The task: find, among 11 crystals of space group Amm2, a crystal whose effective electron mass equals 0.179 mₑ to within 0.030 mₑ. LDA calculations in CP2K handle one candidate at a time. We start from the minimum direct gap of the candidates, which earlier calculations provide and the following table shows.

| candidate | minimum direct gap (eV) |
|---|---|
| PbTiO3 | 2.2 |
| ZrTiPb2O6 | 2.1 |
| Ga8As5P3 | 0.9 |
| InBN2 | 0.7 |
| GeSnO3 | 2.8 |
| AlGaIn2AsP3 | 0.7 |
| SnPbO3 | 2.3 |
| MgZn2CdO4 | 0.6 |
| La2I3Br3 | 1.7 |
| MgSn3O4 | 2.0 |
| Al2GaB3N6 | 2.1 |

To choose candidates, we use a trend from earlier results: among crystals of space group Amm2, a larger minimum direct gap mostly comes with a larger effective electron mass. We start with ZrTiPb2O6, which gives 0.285 mₑ. Since the value is too high, we choose La2I3Br3, with a smaller minimum direct gap of 1.7 eV, and obtain 0.889 mₑ. The rule of thumb fails for La2I3Br3: its result moves away from the target. The minimum direct gap is not all that counts, and the search continues. Since the value is too high, we choose InBN2, with a smaller minimum direct gap of 0.7 eV, and obtain 0.277 mₑ. The result exceeds the target. Next comes MgZn2CdO4, whose minimum direct gap is smaller at 0.6 eV, and it yields 0.163 mₑ. With this the target 0.179 mₑ is reached, and this crystal is our answer. The search uses four runs.